At which share of Ge replaced by Si does the lattice parameter a of Mg2Ge (antifluorite) come to 6.3292 Å, within 0.0020 Å? Calculations with PET-MAD-S 1.6 in UPET 0.3.1 answer this. Runs are available only at the following settings: 0, 25, 50, 75 and 100 %.

Starting at 0 %, the calculation gives 6.3672 Å. Since the first value, taken at one end of the available settings, was too high, the remaining candidates all lie on a single side. Next comes 25 %, and it gives 6.3557 Å. From a straight line through the two latest results, the target should be reached at roughly 83 %. At 75 %, the nearest setting available, the result is 6.3374 Å. A straight line through the last two runs reaches the target at about 97 %. The nearest available setting is 100 %, which gives 6.3301 Å. That is within the tolerance, so the search ends here.

Here is the full list of runs, kept in the order in which they were made.

```
share replaced (%),a (Å)
0,6.3672
25,6.3557
75,6.3374
100,6.3301
```